The aim is to find the biaxial strain in the (001) plane at which the minimum direct gap of ScInN2 (C2/m) reaches 1.414 eV, within 0.008 eV. This is determined by calculations with PBE in FLEUR. All structures were relaxed with PBEsol before these calculations. Calculations are available only at the following settings: -1, -0.5, 0, +0.5 and +1 %.

At 0 %, the first run yields 1.490 eV.
The value is too high. One run does not indicate the direction, so a second run follows at +1 %, giving 1.415 eV.
The result agrees with the target of 1.414 eV within the tolerance, so no further runs were made.